Locating a specified volume per atom among crystals that contain nickel

The task is to find which of 10 crystals that contain nickel has a volume per atom of 13.391 Å³, within 0.200 Å³. The volume per atom is calculated for one candidate at a time with r2SCAN in the unnamed plane-wave code.

For all candidates, the mean atomic mass is known beforehand:

```
candidate        structure  mean atomic mass (u)
Ni3Te2              P2_1/m                    86
Ni3PdSi8             Pm-3m                    42
Hf2Al3Ni              R-3m                    83
LuNiBC              P4/nmm                    64
Ni2PdPtSi4              Pm                    66
NiRuSiSn            Pmn2_1                    77
Ni3PtSi3Ge              Pm                    66
Al12Ni2Rh6IrRu3       Fmm2                    65
Lu2Ni3Si5             Ibam                    67
Ni2CuAuSn4            P2/m                   107
```

Among crystals that contain nickel, a higher mean atomic mass mostly goes with a larger volume per atom, according to earlier results. This guides the choice of candidates.

The first run, for Lu2Ni3Si5, yields a volume per atom of 14.357 Å³.

To lower the result, the search moves to a lower mean atomic mass, choosing LuNiBC (64 u). Its result is 11.349 Å³.

With the value too low, Ni2PdPtSi4 follows, with a higher mean atomic mass of 66 u. It yields 13.457 Å³.

The result is close enough to the target, and the search stops at this crystal.